Here the task is to find, among 10 single layers, a crystal with an in-plane Young's modulus of 65.4 N/m, within 2.0 N/m. The in-plane Young's modulus is calculated in the chgnet package with CHGNet 0.3.0, candidate by candidate. From earlier calculations, the mean nearest-neighbour distances of the candidates are as follows.

| candidate | mean nearest-neighbour distance (Å) |
|---|---|
| MoTeS | 2.533 |
| MoTe2 | 2.719 |
| PbTe | 3.175 |
| HfTe2 | 2.896 |
| SnS2 | 2.602 |
| WSeS | 2.459 |
| Ga2TeSe | 2.537 |
| Hf2TeSe3 | 2.702 |
| SnSeS | 2.650 |
| SnTeS | 2.754 |

Since earlier results for single layers mostly pair a larger mean nearest-neighbour distance with a lower in-plane Young's modulus, the candidates are chosen accordingly.

1. MoTe2 is taken first, with a result of 48.8 N/m.
2. Too low a result calls for a smaller mean nearest-neighbour distance. The choice falls on Ga2TeSe, whose mean nearest-neighbour distance is 2.537 Å, and it gives 16.7 N/m.
3. With Ga2TeSe, the value moved away from the target instead of toward it. Evidently the mean nearest-neighbour distance is not the only factor, and the search goes on. To raise the value, a crystal with a smaller mean nearest-neighbour distance is needed. WSeS, with 2.459 Å, gives 64.4 N/m.

The value matches 65.4 N/m within the tolerance, so this is the crystal sought.